For ScHfCu2 (P4/mmm), we seek the share of Cu replaced by Ag giving a density of states near the Fermi level of 0.988 states/eV per atom, with a tolerance of 0.004 states/eV per atom, from revPBE calculations carried out in FLEUR MaX-R8.1. Structural relaxation had been carried out with PBEsol before the present calculations. Calculations are available only at 0, 25, 75 and 100 %.

A first run at 100 % returns 1.073 states/eV per atom. The first run sat at the edge of the available settings and exceeded the target. The search therefore moved inward to 25 %, where the result was 1.000 states/eV per atom.

We continue in the same direction to 0 %, since the previous step did not go far enough. This gives 0.978 states/eV per atom. The search ends unsuccessfully: 0 % and 25 % are neighbours whose results enclose 0.988 states/eV per atom, yet both miss the tolerance. Interpolating linearly gives about 11 %. Of the two, 0 % is closer, at 0.978 states/eV per atom.